## Setting the lattice parameter a of Zn3Al2Si3N8 (Pm) by share of Zn replaced by Mg

We need the share of Zn replaced by Mg that brings the lattice parameter a of Zn3Al2Si3N8 (Pm) to 5.47 Å, within 0.01 Å. Runs are made with LDA in CP2K. The calculations cover 0, 33.3, 66.7 and 100 %. No other settings are available.

First run, at 100 %: 5.51 Å. Run one was made at an extreme setting and came out too high. That leaves settings on one side only. 33.3 % is next, with a result of 5.43 Å.

By a straight line through the last two results, the target lies at about 67 %. Closest setting: 66.7 %. It gives 5.48 Å. The result is close enough to 5.47 Å. The search ends here, after three runs.